**Mean nearest-neighbour distance among crystals that contain tin**

The task is to find, among 9 crystals that contain tin, one with a mean nearest-neighbour distance of 2.050 Å, within 0.020 Å. Candidates are calculated one by one with rigid-ion Morse in LAMMPS 22 Jul 2025.

For guidance, here is the known mean atomic mass of each candidate:

| candidate | mean atomic mass (u) |
|---|---|
| Si2GeSnO8 (P3m1) | 31.29 |
| SnSiO4 (F-43m) | 35.13 |
| SiGeSn2O8 (Pm) | 38.84 |
| Ba3SnO5 (I4/mcm) | 67.86 |
| Si2GeSnO8 (Imm2) | 31.29 |
| ZrSn3O8 (P2) | 47.95 |
| SiSn3O8 (C2) | 42.68 |
| SnSiO4 (P6_3mc) | 35.13 |
| MgSnO3 (Cmcm) | 38.20 |

Earlier results for crystals that contain tin show that a higher mean atomic mass mostly goes with a larger mean nearest-neighbour distance. This guides the choice among these candidates.

We start with Si2GeSnO8 (Imm2), which gives 1.839 Å.

Too low. Next comes SiGeSn2O8, whose mean atomic mass is higher at 38.84 u. Its result is 1.884 Å.

A straight line through the last two results puts the target at a mean atomic mass of about 66.69 u. Of the remaining candidates, Ba3SnO5 comes nearest, at 67.86 u. It gives 2.289 Å.

A straight line through the two latest results hits the target at a mean atomic mass of roughly 50.73 u. The best match left is ZrSn3O8 with 47.95 u. Its value is 2.030 Å.

The search ends with ZrSn3O8, at 2.030 Å, after four runs.